Which of these 9 crystals of space group I-4 has a minimum direct gap of 2.811 eV, within 0.050 eV? To answer that, the candidates were calculated one at a time with r2SCAN0 in VASP. The crystal structures themselves had been relaxed beforehand with a different method, HSE06. What we did know from the start is the mean atomic mass of each crystal:

\begin{tabular}{lr}
\hline
candidate & mean atomic mass (u) \\
\hline
AlGaAg2Se4 & 78.54 \\
Al4InSb4P & 74.08 \\
AlGaCu2Se4 & 67.46 \\
Li2AlGaSe4 & 53.31 \\
Ga4InSb4P & 91.17 \\
AlGaAu2Se4 & 100.82 \\
GaInCuAgSe4 & 83.98 \\
Cu2ZnSnS4 & 54.93 \\
InB4Sb4P & 67.61 \\
\hline
\end{tabular}

A helpful pattern from earlier work on crystals of space group I-4 is that those with a higher mean atomic mass mostly have a smaller minimum direct gap. We can use that to decide which candidate to try. The first candidate is Al4InSb4P, and its minimum direct gap comes out at 2.882 eV. Too high, so the next choice is a crystal whose mean atomic mass is higher. That is AlGaAg2Se4, at 78.54 u, and it comes out at 2.780 eV. That is close enough to 2.811 eV, so the search stops with this crystal.